Of 13 films that contain aluminium, the one whose ionisation energy equals 5.7 eV to within 0.1 eV is to be identified. Calculations are done singly, with PBE+D3 using SIESTA. Structural relaxation was carried out separately, with PBEsol, before the present calculations. The band gap of each candidate is known from earlier calculations and is listed below.

```
candidate,crystal structure,film,band gap (eV)
AlInO3(10-10),P6_3/mmc,11.3 Å,1.3
AlGaInSb3(11-20),P3m1,4.4 Å,1.3
AlGaInN3(001),P2_1,9.8 Å,1.7
AlSb(110),zinc blende,13.1 Å,0.6
AlGa2P3(100),I-4m2,3.9 Å,2.0
Al3Ga2As3P2(100),Imm2,5.9 Å,0.2
AlGaO3(11-20),R3c,7.3 Å,2.3
Al2O3(100),C2/m,11.5 Å,4.4
InAlN2(11-20),P3m1,9.9 Å,1.1
AlGa4Sb5(11-20),R3m,4.3 Å,1.1
AlN(10-10),wurtzite,10.8 Å,2.8
AlGa4N5(10-10),–,"14 Å, Al at the surface",1.8
AlGa2AsP2(11-20),P3m1,3.9 Å,1.9
```

Earlier results for films that contain aluminium show that those with a larger band gap mostly have a higher ionisation energy. This trend guides the choice of candidates here.

For AlSb(110), the first candidate, the calculation gave 4.7 eV. As the value is too low, the search moved to a larger band gap, choosing AlGa2P3(100) (2.0 eV). The calculation gave 5.6 eV. The result matches the target of 5.7 eV, so this is the crystal that was looked for. The search took two runs.